The question is which pressure brings the density of Ca2FeSbO6 (P2_1/m) to 4.95 g/cm³, within 0.01 g/cm³. Calculations with PBE in VASP answer it. The set of possible settings is limited to 0, 1.5, 3 and 4.5 GPa.

First setting: 0 GPa. Result: 4.85 g/cm³. So far the result is too low. Since pressure raises the density, the next setting is 1.5 GPa. It gave 4.90 g/cm³. Fitting a straight line to the last two points puts the target at about 3.0 GPa. The run at 3 GPa, the nearest option, gives 4.96 g/cm³. This matches the target within the tolerance. The search ends here.